# Biaxial strain in the (001) plane required for a specified density in Al2NiCu (P4/mmm)

The task is to determine the biaxial strain in the (001) plane that brings the density of Al2NiCu (P4/mmm) to 5.80 g/cm³ within 0.01 g/cm³. All runs use PBE in VASP 6.6.1. Runs are available only at the following settings: -2, -1, 0, +1 and +2 %.

At 0 %, the first result is 5.77 g/cm³.

Value so far: too low. Known behaviour: stretching a crystal usually lowers its density. Next setting: -1 %, result 5.80 g/cm³.

This is within tolerance of the target, and the search ends.